The aim is a mean nearest-neighbour distance of 1.9474 Å (tolerance 0.0010 Å) for GaN (zinc blende), to be reached by varying the strain along [111] under uniaxial stress. Calculations use r2SCAN+D3(BJ) in GPAW 26.7.0. Calculations are available only at -1.5, 0, +1.5 and +3 %.

At +1.5 %, the initial calculation yields 1.9640 Å.

-1.5 % is chosen next because the value is too high and stretching a crystal usually moves its atoms apart. This run gives 1.9480 Å.

The search is complete after two runs, since this value matches the target within the tolerance.